### Finding the share of S replaced by Te that gives Cd2SeS (R3m) a chosen volume per atom

At which share of S replaced by Te does the volume per atom of Cd2SeS (R3m) reach 32.94 Å³, within 0.30 Å³? Calculations with PET-OMat-S in UPET answer this. Calculations are available only at 0, 25, 50, 75 and 100 %.

At 0 %, the first run gives 27.98 Å³. Too low at the end of the range: the first run leaves only one side to search. Running 50 % next gives 30.46 Å³. A linear estimate from the last two runs puts the target near 100 %. The closest available setting is 100 %, which gives 33.06 Å³. This is within the tolerance, so the search ends after three runs.